We want to find the biaxial strain in the (0001) plane at which CoCuPt (P3m1) has a Fermi velocity of 3.035 ×10⁵ m/s, give or take 0.030 ×10⁵ m/s. To do so, we run calculations with PBEsol in FLEUR. These calculations start from structures that had already been relaxed, using PBE rather than the method applied here. The calculations can only be carried out at a fixed set of settings, namely 0, +1.5, +3 and +4.5 %.

Starting at 0 %, the calculation returns 3.565 ×10⁵ m/s.
The first run already used a setting at one end of the available range, and its result came out too high. That leaves only settings on one side to try, so the next run uses +1.5 %. It gives 3.395 ×10⁵ m/s.
If the result changed in a straight line, the target would lie at about +4.7 %. The run at +4.5 %, the nearest available setting, gives 3.025 ×10⁵ m/s.
The target of 3.035 ×10⁵ m/s has now been reached closely enough, and the search finishes after three runs.

A summary of all these runs, in the order in which they were made, is given in the table.

```
strain (%)  mean Fermi velocity (×10⁵ m/s)
0                                    3.565
1.5                                  3.395
4.5                                  3.025
```